We seek, among 11 crystals that contain tellurium, a crystal whose degree of spin polarisation near the Fermi level is 66.3 %, to within 2.0 %. Candidates are calculated one after another with r2SCAN+rVV10 in VASP. The volume per atom of each candidate has been calculated before. The table that follows reports these results.

```
candidate                   volume per atom (Å³)
ReMoTe4 (P-6m2)                            25.97
Cr2SbTe (P-6m2)                            22.05
VTe2 (CdI2 type)                           25.98
VPt2Te6 (C2/m)                             25.81
Cr2TeI2O (Pmm2)                            25.52
MnTe2 (P6_3mc)                             26.75
MnTeS (P-6m2)                              22.23
Ga2Fe2Te5 (P-3m1)                          27.42
LaFeTe3 (cubic perovskite)                 28.57
FeBiTe3 (cubic perovskite)                 27.46
VTe2 (P6_3mc)                              26.40
```

Among crystals that contain tellurium, a larger volume per atom has in earlier results mostly gone together with a lower degree of spin polarisation near the Fermi level. The search draws on this tendency.

For VTe2 (P6_3mc), the first candidate, the calculation yields 75.0 %.

The value lies above the target. A larger volume per atom is called for, and Ga2Fe2Te5, at 27.42 Å³, gives 62.6 %.

Too low a result points to a crystal with a smaller volume per atom. The choice is MnTe2, with 26.75 Å³. It yields 65.0 %.

The target is reached with MnTe2, which gives 65.0 %.